The task is to find a crystal with a Fermi velocity of 3.0 ×10⁵ m/s, within 0.2 ×10⁵ m/s, among 9 crystals of four elements. Each candidate is calculated separately with MS2 in GPAW. Before these calculations, the structures were relaxed with PBE. The mean atomic mass of every candidate is already known. The table lists it.

| candidate | structure | mean atomic mass (u) |
|---|---|---|
| TaNbCN | P3m1 | 74.97 |
| ZrTaCN | R3m | 74.55 |
| WMoSiC | Pmm2 | 79.97 |
| TaCoPtRu | P4mm | 134.01 |
| CdSnSeS | P4/mmm | 85.54 |
| NbWSiC | P4/mmm | 79.21 |
| ZnSiAsP | R3m | 49.84 |
| TaNbSiC | P4/mmm | 78.49 |
| TaAlCoRu | P4mm | 91.98 |

Among crystals of four elements, a higher mean atomic mass has in earlier results mostly gone together with a lower Fermi velocity. The search draws on this tendency.

For NbWSiC, the first candidate, the calculation yields 5.5 ×10⁵ m/s.

This is too high, so a crystal with a higher mean atomic mass comes next. It is TaAlCoRu, with a mean atomic mass of 91.98 u, and it gives 3.0 ×10⁵ m/s.

With 3.0 ×10⁵ m/s, TaAlCoRu lies within the tolerance. The search ends after two runs.